Finding the share of Bi replaced by As that gives Mg3Bi2 (C2/m) a chosen lattice parameter b

Here we search for the share of Bi replaced by As that gives Mg3Bi2 (C2/m) a lattice parameter b of 4.2622 Å, to within 0.0070 Å. The calculations are done with PBEsol, using VASP 6.6.1. We cannot choose any setting we like here. The only ones we can run are 0, 25, 50, 75 and 100 %.

Our first calculation is at 0 %, and the result is 4.6675 Å.

A value that is too high at an extreme setting narrows the search a good deal: only the settings on one side are left. Following this, we move on to 50 %. The calculation gives 4.5012 Å.

The value moved toward the target without reaching it. The next run goes further, to 75 %, and gives 4.2809 Å.

The last step went the right way but not far enough, so the next run is at 100 %, further on. It gives 4.2644 Å.

Because this is within the tolerance, the search is finished after four runs.